**Finding the biaxial strain in the (001) plane that gives Ta3NbN4O4 (Cm) a target minimum direct gap**

Using GPAW 26.7.0 at the HSE06@PBE level, we searched for the biaxial strain in the (001) plane giving Ta3NbN4O4 (Cm) a minimum direct gap of 3.51 eV, within 0.01 eV. Before the calculations, the structures were relaxed using r2SCAN. Calculations can only be run at the following settings: 0, +1, +2 and +3 %.

A first calculation at +1 % yields 3.56 eV. The value is above the target. With only one point the direction is unclear, so a second run at 0 % was made, giving 3.58 eV. A straight line through the last two runs reaches the target at about +3.5 %. The nearest available setting is +3 %, which gives 3.47 eV. Drawing a straight line through the last two results suggests about +1.9 %. The nearest setting we can use is +2 %, giving 3.51 eV. This is close enough to 3.51 eV, and the search ends after four runs.